The aim was to find the biaxial strain in the (11-20) plane at which CdCu2SnO4 (P-3m1) attained a volume per atom of 14.87 Å³ within 0.02 Å³. Calculations were performed with MACE-MPA-0 in MACE 0.3.16. Only the settings -0.8, 0, +0.8 and +1.6 % were available for the calculations.

A first calculation was performed at +0.8 % and yielded 15.09 Å³. The next step followed from the fact that stretching a crystal usually gives it more volume. Given that the value so far was too high, 0 % was evaluated and produced 14.97 Å³. A straight line through the last two runs reached the target at about -0.67 %. The nearest available setting, -0.8 %, gave 14.87 Å³. This value fell within the tolerance, so the search was concluded after three runs.